Target: a volume per atom of 12.967 Å³ for GaInCu2O4 (P-3m1), with a tolerance of 0.050 Å³. We vary the biaxial strain in the (0001) plane and calculate each case with PBE in VASP 6.6.1. Only -2.4, -1.2, 0, +1.2 and +2.4 % are possible settings for a run here.

Run one, at 0 %: 12.857 Å³.

We are too low at the moment. We know that stretching a crystal usually gives it more volume. That points to +2.4 %, which gives 13.327 Å³.

Since 0 % and +2.4 % bracket the target, the next run is at +1.2 %, between them: 13.098 Å³.

Between 0 % and +1.2 %, which are neighbours, the result passes through 12.967 Å³. Still, neither run is within the tolerance. We report 0 % as the closest, at 12.857 Å³. A straight line between the two points gives about +0.5 % for the target.